Task: find the biaxial strain in the (001) plane at which the mean nearest-neighbour distance of Ga3In5Se5S3 (Pm) reaches 2.5182 Å, within 0.0010 Å. Calculations with SevenNet-0+D3(BJ) in SevenNet 0.13.0 answer this. Permitted settings for the runs are 0, +1, +2 and +3 %. Intermediate values are not available.

Run 1 is at +3 %: 2.5264 Å. The value is too high. Since stretching a crystal usually moves its atoms apart, the next run uses +1 %, which gives 2.5102 Å. A straight-line estimate gives about +2.0 %. The nearest setting, +2 %, yields 2.5184 Å. With this result inside the tolerance, the search ends. It took three runs.